Screening films with (0001) faces by band gap

Among 10 films with (0001) faces, we look for a band gap of 3.6 eV with a tolerance of 0.2 eV. The band gap of each candidate is calculated with r2SCAN+rVV10 in the unnamed code, one at a time.

Earlier calculations give the mean nearest-neighbour distance of each candidate, as listed below.

<table>
<tr><th>candidate</th><th>crystal structure</th><th>film</th><th>mean nearest-neighbour distance (Å)</th></tr>
<tr><td>ZrFe6Ge4(0001)</td><td>R-3m</td><td>13.1 Å</td><td>2.54</td></tr>
<tr><td>ScInO3(0001)</td><td>R-3</td><td>14.2 Å</td><td>2.06</td></tr>
<tr><td>Co3Si(0001)</td><td>P6_3/mmc</td><td>7.8 Å</td><td>2.38</td></tr>
<tr><td>MgTiO3(0001)</td><td>R-3</td><td>4.6 Å</td><td>1.90</td></tr>
<tr><td>Al4CoIr2(0001)</td><td>R-3m</td><td>6.6 Å</td><td>2.47</td></tr>
<tr><td>MgNiO3(0001)</td><td>R-3</td><td>9.0 Å</td><td>1.87</td></tr>
<tr><td>LiNbO3(0001)</td><td>R-3</td><td>9.5 Å</td><td>1.91</td></tr>
<tr><td>Cu3Ge(0001)</td><td>P6_3/mmc</td><td>12.5 Å</td><td>2.55</td></tr>
<tr><td>Y2O3(0001)</td><td>R-3c</td><td>5.1 Å</td><td>2.10</td></tr>
<tr><td>HfNi3(0001)</td><td>R-3m</td><td>12.7 Å</td><td>2.52</td></tr>
</table>

The choice is guided by earlier results for films with (0001) faces. In these, the crystals with a larger mean nearest-neighbour distance mostly have a smaller band gap. Candidate 1 is Cu3Ge(0001), with a calculated band gap of 0.0 eV. To raise the result, we choose a smaller mean nearest-neighbour distance. The candidate ScInO3(0001) (2.06 Å) gives 3.5 eV. This result is within the tolerance, so this is the crystal being sought.